**Which pressure gives KCl (rock salt) the right band gap**

We want to find the pressure at which KCl (rock salt) has a band gap of 5.624 eV, give or take 0.040 eV. To get there, we run PBEsol in Elk. The runs are limited to 0, 2, 4 and 8 GPa, with nothing in between.

First try: 0 GPa, which gives 5.097 eV. Too low on the first try, and that was at the end of the range, so there is nothing further in that direction. We go to 4 GPa, which comes out at 5.630 eV.

So we're within the tolerance, and that ends the search. Between the runs, exactly 5.624 eV would fall at approximately 3.95 GPa, by interpolation.